Among 8 crystals of space group P-3m1, one with a maximum zone-centre phonon frequency without LO shift of 615.78 cm⁻¹, within 20.00 cm⁻¹, is sought. Calculations use PBE in VASP, one candidate per run.

Known mean atomic mass for all candidates is listed below.

```
candidate,mean atomic mass (u)
CsAu3O2,125.97
LaSc2N3,45.14
YSc2N3,36.81
KTlI2,124.32
Al2InN3,35.13
MnCdTe2,105.64
Nb2Mn,80.25
Rb2HfF6,51.49
```

Among crystals of space group P-3m1, a higher mean atomic mass has mostly gone with a lower maximum zone-centre phonon frequency without LO shift in earlier results. The search uses this to choose candidates.

The search starts with Nb2Mn: maximum zone-centre phonon frequency without LO shift is 230.25 cm⁻¹. To raise the value, Al2InN3 (mean atomic mass 35.13 u, so lower) is tried: 683.46 cm⁻¹. Linear estimate: mean atomic mass near 41.87 u. The nearest remaining candidate, LaSc2N3 at 45.14 u, gives 563.74 cm⁻¹. From a straight line through the last two points, the target lies at a mean atomic mass of roughly 40.79 u. YSc2N3, with 36.81 u, comes closest and gives 602.92 cm⁻¹. This is close enough to 615.78 cm⁻¹. The crystal sought has been found after four runs.